Which of 13 crystals of three elements has a band gap of 3.051 eV, within 0.200 eV? The band gap is calculated for one candidate at a time with HSE06 in VASP 6.6.1. The calculations start from structures that had already been relaxed with r2SCAN.

Known values of mean atomic mass for all candidates:

```
candidate,mean atomic mass (u)
Nb2As3P (Cm),73.6
GeSb2Te4 (I-4m2),118.1
Ba3PtO4 (I4/mmm),83.9
RbZnBi (P4/nmm),119.9
Mg3CdSe4 (P-43m),62.7
FeRuSi4 (P4/mmm),44.9
HfCrN2 (P-3m1),64.6
ZnHgS2 (P6_3mc),82.5
RbFeF4 (P4/mmm),36.2
SrCa3O4 (Pm-3m),34.0
ZnCu2O3 (P-3m1),40.1
Ga2In3As5 (C2),85.9
Si3GeO8 (P3),23.7
```

In earlier results on crystals of three elements, the band gap was mostly smaller for those with a higher mean atomic mass. This trend guides the choice.

SrCa3O4 is calculated first and gives 5.023 eV.

The value is too high. Moving to a higher mean atomic mass, we take Mg3CdSe4, whose mean atomic mass is 62.7 u, and obtain 3.029 eV.

This crystal is the match, and the search concludes.